Using LAMMPS with MEAM, runs for Pt (fcc) at different values of biaxial strain in the (001) plane are made until the density comes within 0.01 g/cm³ of 21.68 g/cm³. Available settings for the runs: -1.5, -1, -0.5 and 0 %, and no others.

First run at 0 %: 21.55 g/cm³. Because stretching a crystal usually lowers its density, a value that is too low means stepping toward -0.5 %. Result: 21.62 g/cm³. Fitting a straight line to the last pair of runs points to about -0.93 %. At -1 %, the nearest setting on offer, the result is 21.69 g/cm³. Close enough to 21.68 g/cm³. Done after three runs.

All runs described above are listed below in the order they were made.

```json
[
  {"strain (%)": 0, "density (g/cm³)": 21.55},
  {"strain (%)": -0.5, "density (g/cm³)": 21.62},
  {"strain (%)": -1, "density (g/cm³)": 21.69}
]
```